Aim: a crystal among 12 crystals of space group P-62m with a mean nearest-neighbour distance of 2.481 Å, within 0.050 Å. Method: r2SCAN+rVV10 in VASP 6.6.1, one candidate at a time. The candidates and their known mean atomic masses:

| candidate | mean atomic mass (u) |
|---|---|
| Pt2Si | 139 |
| GaInN2 | 53 |
| Ti3Pt3Si2Ge | 95 |
| InBN2 | 38 |
| CaAgP | 60 |
| Ga5BN6 | 37 |
| GaPN2 | 32 |
| Ca3Ag3AsP2 | 65 |
| GaBN2 | 27 |
| YAlPd | 74 |
| TaN | 97 |
| B6P5N | 19 |

In earlier results for crystals of space group P-62m, the ones with a higher mean atomic mass have mostly shown a larger mean nearest-neighbour distance. This guides which candidate I try next. For the first candidate, GaBN2, the result is 1.559 Å. The value is below the target. I move to Ti3Pt3Si2Ge, whose mean atomic mass is higher (95 u), and obtain 2.498 Å. That matches the target of 2.481 Å within the tolerance, and I stop after two runs.